The minimum direct gap of Hf2TiO6 (I4/mmm) depends on the pressure. Target: 1.437 eV, tolerance 0.005 eV. Each run is an LDA calculation in VASP 6.6.1. The crystal structures were relaxed beforehand with PBEsol. Results can be obtained only for 0, 4, 8 and 16 GPa.

We begin at 0 GPa and get 1.339 eV.

Too low on the first run, which used an end setting. The remaining settings all lie on one side. Next: 4 GPa. Result: 1.365 eV.

A linear estimate puts the target near 15.1 GPa. The run at 16 GPa, the nearest available, gives 1.435 eV.

The target was 1.437 eV. This result is within the tolerance, so the search stops.

For reference, each run is listed below in sequence.

```
pressure (GPa)  minimum direct gap (eV)
0                                 1.339
4                                 1.365
16                                1.435
```